At what share of Ni replaced by Pt does ScNi5 (P6/mmm) attain a mean nearest-neighbour distance of 2.5907 Å, to within 0.0100 Å? Calculations with r2SCAN in VASP are used to answer this. Within this study, a crystal can be evaluated at 0, 20, 60, 80 and 100 % only.

At 100 %, the initial calculation yields 2.7052 Å.

The initial calculation was made at an extreme setting and produced a value above the target. This leaves only settings on one side, and the search proceeds to 60 %, for which the result is 2.5581 Å.

Since the target falls between the values obtained at 60 % and 100 %, an intermediate setting, 80 %, is chosen next. This yields 2.5881 Å.

This value satisfies the tolerance, and the search therefore ends.

Interpolated between the runs, the setting that gives exactly 2.5907 Å lies near 80.4 %.